Among 9 crystals of three elements, one is sought whose mean nearest-neighbour distance is 2.254 Å, within 0.020 Å. Each candidate is calculated in turn, using r2SCAN in VASP.

The following table gives the mean atomic mass of every candidate. This property is known in advance.

| candidate | structure | mean atomic mass (u) |
|---|---|---|
| Nb6InPt | P-4m2 | 108.4 |
| TaNb2N3 | P-3m1 | 68.1 |
| Co2NiSi6 | I4/mmm | 38.3 |
| MgReN2 | P6_3/mmc | 59.6 |
| GaAl3As4 | Pmm2 | 56.3 |
| InNi4Bi | P-6m2 | 93.1 |
| Sc2CO | R-3m | 29.5 |
| CuAg2Sn | P2_1/m | 99.5 |
| CoRh2O4 | spinel | 47.0 |

Among crystals of three elements, the mean atomic mass and the mean nearest-neighbour distance mostly rise together. So a higher mean atomic mass points to a larger mean nearest-neighbour distance. This guides the next choice.

InNi4Bi is the first candidate. Its mean nearest-neighbour distance is 2.518 Å. This lies above the target. A crystal with a lower mean atomic mass is tried next: MgReN2, at 59.6 u. The result is 2.140 Å. By a linear estimate, the target needs a mean atomic mass of about 69.7 u. Among the remaining crystals, TaNb2N3 is closest (68.1 u). It gives 2.194 Å. The search ended without a match. From the results so far and the search rule, the wanted crystal should have a mean atomic mass between 68.1 u and 93.1 u. None of the untried candidates lies in that range. The closest result was that of TaNb2N3, with 2.194 Å.